Calculations with MACE-MPA-0 in MACE are used to find out which strain along [0001] under uniaxial stress brings the uniaxial stress of HfB2 (P6/mmm) to −3.07 GPa, to within 0.60 GPa. Calculations can only be carried out at the following settings: -1.6, -0.8, +0.8 and +1.6 %.

A first run is made at −1.6 %, and it gives −6.43 GPa. The current result is too low. From physics it is known that more stretching needs more tensile stress. Following this, the next run used −0.8 % and gave −3.08 GPa. This is within the tolerance of the target, so the search ends here.